**Determination of the share of Cl replaced by Br at which Cs2NaLaCl6 (Fm-3m) attains a target refractive index**

For Cs2NaLaCl6 (Fm-3m), the share of Cl replaced by Br giving a refractive index of 1.704, with a tolerance of 0.004, was searched for. The calculations were carried out at the PBEsol level using VASP. No runs can be carried out except at 0, 33.3, 66.7, 83.3 and 100 %.

The search was started at 0 %. The result was 1.673.

A value below the target was obtained in the first run, which used a setting at one end of the range. The search is therefore continued on the one remaining side, with 33.3 %. The result is 1.702.

The target of 1.704 is thus met within the tolerance, and the search is ended after two runs.